This search goes through 15 crystals of space group Pm to find a longitudinal speed of sound of 4.402 km/s within 0.100 km/s. The calculations use PET-OMat-S in UPET, one candidate at a time.

The mean atomic mass of each candidate is already known and is listed below.

\begin{tabular}{lr}
\hline
candidate & mean atomic mass (u) \\
\hline
TaNb3P2N2 & 69 \\
Ca2ZnGe3H2 & 46 \\
PdPt3Si3Ge & 106 \\
Al2BAsN4 & 24 \\
Al6Sb3As2P & 59 \\
Ga3In3SbAsP4 & 73 \\
Ta2NbMoP4 & 84 \\
CoNiPt2Ge4 & 100 \\
Ni3Sn2BiSb & 106 \\
Ni3IrSi2Ge2 & 71 \\
Co2Cu3IrWMo & 98 \\
ZnAl2SnN4 & 37 \\
Ni3Pd3SiGe2 & 74 \\
Al3In5Sb6P2 & 90 \\
AlIn3N4 & 53 \\
\hline
\end{tabular}

Earlier results for crystals of space group Pm show that those with a higher mean atomic mass mostly have a lower longitudinal speed of sound. This guides the choice among the candidates.

The first candidate is Ni3Sn2BiSb, with a longitudinal speed of sound of 3.887 km/s.

Too low a result calls for a lower mean atomic mass. The candidate Co2Cu3IrWMo, at 98 u, gives 4.858 km/s.

The last two results, joined by a straight line, point to a mean atomic mass of about 102 u. CoNiPt2Ge4 is nearest among those left (100 u) and gives 4.424 km/s.

This crystal is the one that was sought. Its value matches the target of 4.402 km/s within the tolerance.